## Setting the minimum direct gap of HfSiO4 (I4_1/amd) by varying the thickness of a film with (110) faces

The aim is a minimum direct gap of 6.1 eV for HfSiO4 (I4_1/amd), within 0.1 eV. The thickness of a film with (110) faces required is searched for with HSE06@PBE in GPAW 26.7.0. All calculations were performed on structures relaxed with PBEsol. No settings other than 4.7, 7, 9.3 and 11.6 Å were considered in the runs.

The search is started at 11.6 Å, which gives 6.4 eV.

Since the value at the extreme setting was already too high, the search is limited to the settings on one side. 7 Å is tried next and gives 6.1 eV.

With this, the tolerance is satisfied. In total, two runs were made.